### Which pressure gives Cr (bcc) the wanted Fermi velocity

At which pressure does the Fermi velocity of Cr (bcc) come to 5.76 ×10⁵ m/s, within 0.01 ×10⁵ m/s? This was answered with LDA calculations in Quantum ESPRESSO. Runs were possible only at 0, 3, 6 and 9 GPa.

The first run, at 0 GPa, gave 5.58 ×10⁵ m/s. An initial value below the target, obtained at the limit of the range, left settings on only one side to try. Next was 3 GPa: 5.64 ×10⁵ m/s.

A straight line through the two latest runs gave about 9.0 GPa for the target, so the next run was at 9 GPa, the closest available. It gave 5.76 ×10⁵ m/s. The tolerance was met at this point, and the search for 5.76 ×10⁵ m/s was complete.